The question is which biaxial strain in the (001) plane gives GeSnO2 (P4/nmm) a volume per atom of 15.721 Å³, allowing a deviation of 0.030 Å³. I answer it with VASP 6.6.1, at the rev-vdW-DF2 level. Only the settings -1.5, -0.75, 0, +0.75 and +1.5 % are open to calculation.

Beginning with −0.75 %, I get 15.866 Å³.

With the value too high at this point, I use the fact that stretching a crystal usually gives it more volume. Accordingly I run −1.5 % next, which gives 15.704 Å³. The result falls inside the tolerance, and I stop the search at this point.